We search for the biaxial strain in the (001) plane that brings the volume per atom of SnSiO4 (Pc) to 15.2 Å³ within 0.1 Å³, using r2SCAN in VASP 6.6.1. Runs are available at -2, -1, 0, +1 and +2 % and at no other setting.

Our first run uses 0 % and returns 15.7 Å³.

With the value too high, the study turns to the side that the physics favours, because stretching a crystal usually gives it more volume. It runs -2 % and obtains 15.2 Å³.

This falls inside the tolerance, and no further run is needed.